# Finding the biaxial strain in the (001) plane that gives Yb2SO (P4/mmm) a wanted volume per atom

Question: at what biaxial strain in the (001) plane is the volume per atom of Yb2SO (P4/mmm) equal to 17.1 Å³, within 0.1 Å³? Method: MACE-MPA-0+D3(BJ) calculations with MACE 0.3.16. The choice is limited to -2, -1, 0, +1 and +2 %, the only settings at which runs can be made.

A first run at 0 % gives 17.4 Å³.

Because stretching a crystal usually gives it more volume, a value that is too high points to -1 %. That run gives 17.1 Å³. That is close enough to 17.1 Å³, so we stop.